Searching barium-doped crystals for a target change in volume per atom

The aim is to find, among 10 barium-doped crystals, a crystal whose change in volume per atom is 1.627 % within 0.100 %. Each candidate is calculated in turn with MACE-MPA-0 in MACE 0.3.16.

Earlier calculations give the distance to the site's neighbours of each candidate, as listed below.

```
candidate  crystal structure                      defect  mean distance to neighbours (Å)
LaMg2TaO6                R-3  Ba-doped, cell of 40 atoms                             2.62
SrIn2P2             P6_3/mmc  Ba-doped, cell of 30 atoms                             3.15
LaSb               rock salt  Ba-doped, cell of 32 atoms                             3.41
YSc2N3                  Immm  Ba-doped, cell of 30 atoms                             2.59
Rb                       bcc  Ba-doped, cell of 32 atoms                             4.84
KCl                rock salt  Ba-doped, cell of 32 atoms                             3.14
KNbSO2                  P4mm  Ba-doped, cell of 30 atoms                             2.99
LaC2                  I4/mmm  Ba-doped, cell of 24 atoms                             2.93
LaPd2Ge2              I4/mmm  Ba-doped, cell of 25 atoms                             3.42
RbNaH2O2                  Pm  Ba-doped, cell of 36 atoms                             3.09
```

Earlier results for barium-doped crystals show that those with a larger distance to the site's neighbours mostly have a smaller change in volume per atom, and this guides the choice.

First up is Ba-doped RbNaH2O2, with a result of 0.694 %.

That is too low, so a crystal with a smaller distance to the site's neighbours comes next: Ba-doped LaMg2TaO6, with 2.62 Å. It gives 1.706 %.

Its result matches the target of 1.627 % within the tolerance, and the search stops after two runs.